Finding the biaxial strain in the (001) plane that gives Y2ScInN4 (P2/m) a chosen density

Here is our question. At which biaxial strain in the (001) plane does the density of Y2ScInN4 (P2/m) reach 6.47 g/cm³, within 0.02 g/cm³? We answer it with LDA calculations in SIESTA 5.4.2. Keep in mind that only a few settings are available. They are -2.4, -1.6, -0.8 and 0 %.

The first run is at −0.8 %. It gives 6.42 g/cm³. The current value is too low. Here the physics helps, since stretching a crystal usually lowers its density. The next setting is therefore −2.4 %. It gives 6.58 g/cm³. A straight line through the two latest points crosses the target at roughly −1.30 %. So we go to −1.6 %, the nearest setting. This gives 6.50 g/cm³. We are left with two neighbouring settings, −1.6 % and −0.8 %. Their results enclose the target, 6.47 g/cm³. Still, neither is close enough. The best we have is −1.6 %, which gives 6.50 g/cm³. A linear estimate puts the target at about −1.30 %.